Finding a crystal with a target bulk modulus among crystals of space group I4mm that contain antimony

The question is which of 9 crystals of space group I4mm that contain antimony has a bulk modulus of 45 GPa, within 1 GPa. The bulk modulus is calculated for one candidate at a time with PBEsol in the unnamed plane-wave code.

For each candidate we already have the volume per atom from earlier calculations:

\begin{tabular}{lr}
\hline
candidate & volume per atom (Å³) \\
\hline
Al4Bi3Sb & 27.49 \\
Ga4Bi3Sb & 25.29 \\
In4Bi3Sb & 28.84 \\
Cs4Ca4SbAs2P & 36.80 \\
BaSrCa2Sb2O & 28.23 \\
BaCa3Sb2O & 27.51 \\
BaSr3Sb2O & 30.95 \\
BaSr2CaSb2O & 30.19 \\
Sr2Ca2BiSbO & 27.40 \\
\hline
\end{tabular}

In crystals of space group I4mm that contain antimony, the volume per atom and bulk modulus have tended to move in opposite directions in earlier results: a larger volume per atom mostly means a lower bulk modulus. That guides the search.

I started with BaSr3Sb2O, whose bulk modulus comes out as 40 GPa. The value is below the target. A crystal with a smaller volume per atom is needed, so I took In4Bi3Sb (volume per atom of 28.84 Å³), and it gives 41 GPa. Too low, so the next choice is Sr2Ca2BiSbO, whose volume per atom is smaller at 27.40 Å³. The result is 47 GPa. From a straight line through the two most recent results, the target should sit at a volume per atom of about 27.88 Å³. The best match left is BaSrCa2Sb2O at 28.23 Å³, giving 45 GPa. With this result the crystal counts as a match for 45 GPa, and no further candidates need to be checked.